Electron affinity of WMoTe4 (single layer) as a function of biaxial strain in its plane

For WMoTe4 (single layer), the biaxial strain in its plane is varied until the electron affinity is within 0.02 eV of 3.83 eV. The runs use PBEsol in GPAW. No runs can be made at settings other than -1.2, 0, +1.2 and +2.4 %.

At 0 %, the first calculation gives 3.68 eV.

A second run at +2.4 % is needed to establish the direction, since the first value is too low. It gives 3.97 eV.

From a straight line through the two latest points, the target lies at about +1.2 %. At +1.2 %, the nearest setting, the result is 3.82 eV.

The value falls inside the tolerance, which ends the search.

Runs described in this section are collected below in the order they were carried out.

```
strain (%),electron affinity (eV)
0,3.68
2.4,3.97
1.2,3.82
```